# Finding a crystal with a chosen mean nearest-neighbour distance among crystals that contain tin

Here we search among crystals. There are 14 crystals that contain tin to choose from. We want a mean nearest-neighbour distance of 2.66 Å (within 0.04 Å). Each calculation uses SevenNet 0.13.0 with SevenNet-l3i5 and covers one candidate.

The table below lists the mean atomic mass of each candidate. These values are already known.

```
candidate	mean atomic mass (u)
Hf5CuSn3 (P6_3/mcm)	145.79
CoNiCu4Sn2 (Amm2)	76.15
HfSi2SnO8 (P-1)	40.11
Si3SnO8 (P2/m)	27.58
NaLaSn2O6 (I-42m)	49.53
InCuSn (P3m1)	99.03
ZrHfSn2O6 (P4/mmm)	60.31
Sn8Te3Se3S2 (Pmm2)	102.09
ZrHfSn2O8 (P-1)	52.93
ZrHf2SnO8 (Pm)	57.91
Si3Ge11Sn2 (Pm)	70.04
Hf3SnO8 (Amm2)	65.18
Ge2Sn (P3m1)	87.99
AuPdSn4 (P4/mmm)	129.71
```

We can use a trend seen in crystals that contain tin. Those with a higher mean atomic mass mostly have a larger mean nearest-neighbour distance.

First up: Si3Ge11Sn2. We get a mean nearest-neighbour distance of 2.48 Å.

To bring the value up, the next candidate has a higher mean atomic mass: Ge2Sn (87.99 u). The result is 2.58 Å.

From a straight line through the last two results, we expect the target near a mean atomic mass of 102.35 u. Among those left, Sn8Te3Se3S2 is nearest, with 102.09 u. There we get 2.88 Å.

A linear estimate gives a mean atomic mass of about 91.75 u. We choose InCuSn, whose mean atomic mass of 99.03 u is the closest remaining. The calculation gives 2.76 Å.

After four runs, the search stops here. The results so far and the search rule point to a mean atomic mass between 87.99 u and 99.03 u. None of the untried candidates has a value in that range. The closest result was that of Ge2Sn, at 2.58 Å.